There are 8 crystals that contain aluminium. We need one with a longitudinal speed of sound of 5.96 km/s within 0.10 km/s. Each candidate is run separately with PET-OMat-S in UPET.

For every candidate, the mean atomic mass is known in advance. It is given below.

| candidate | mean atomic mass (u) |
|---|---|
| AlGaInTe3 (C2/m) | 99.05 |
| Li2AlGaTe4 (Pc) | 77.62 |
| ScAl2Ga2InN6 (Cm) | 36.44 |
| MnAlCo2 (P4/mmm) | 49.95 |
| Cr2Al (I4/mmm) | 43.66 |
| Al2In3As4P (Cm) | 72.91 |
| Al3GaSb3As (R3m) | 73.86 |
| Al4NiCu3 (R3) | 44.66 |

For crystals that contain aluminium, earlier results show a trend: those with a higher mean atomic mass mostly have a lower longitudinal speed of sound. The search uses this. First candidate: AlGaInTe3. Its longitudinal speed of sound is 3.25 km/s. Too low. Next is a crystal with a lower mean atomic mass: MnAlCo2, at 49.95 u. It gives 6.60 km/s. Too high, so we look for a higher mean atomic mass. Al3GaSb3As has 73.86 u. It gives 4.60 km/s. Too low, so we look for a lower mean atomic mass. Al2In3As4P has 72.91 u. It gives 4.63 km/s. Summary after four runs: the wanted crystal should have a mean atomic mass from 49.95 u to 72.91 u. This estimate comes from the results and the search rule. No remaining candidate fits the interval. The best result was 6.60 km/s, for MnAlCo2.